Finding the biaxial strain in the (100) plane that gives SiGeSn2O8 (Pmmm) a desired minimum direct gap

We ask at which biaxial strain in the (100) plane the minimum direct gap of SiGeSn2O8 (Pmmm) reaches 2.15 eV, within 0.02 eV, and answer this with rSCAN calculations in VASP. The geometries used throughout were relaxed beforehand with r2SCAN, a different method from the one used for the properties. Runs are available at -1, 0, +1 and +2 % and at no other settings.

The first run, at 0 %, gives 2.03 eV.

That falls short of the target. To find out which way the setting should move, we ran a second calculation at +2 %, which gives 1.84 eV.

The linear estimate based on the last two runs is about -1.3 %. Running at -1 %, the nearest setting on offer, gives 2.14 eV.

This meets the target of 2.15 eV within the tolerance, which concludes the search.